Which pressure brings the volume per atom of ReMoS4 (P-6m2) to 16.4 Å³, within 0.1 Å³, can be answered with PBE+D3(BJ) calculations in GPAW, and that is what was done here. Only 0, 1, 2 and 4 GPa are available as settings for the runs.

The first run, at 1 GPa, gives 16.6 Å³. At this point the result is too high. We know that pressure lowers the volume per atom, so the search moves to 2 GPa, and that run gives 16.4 Å³. That is within the tolerance of the target, so the search stops here.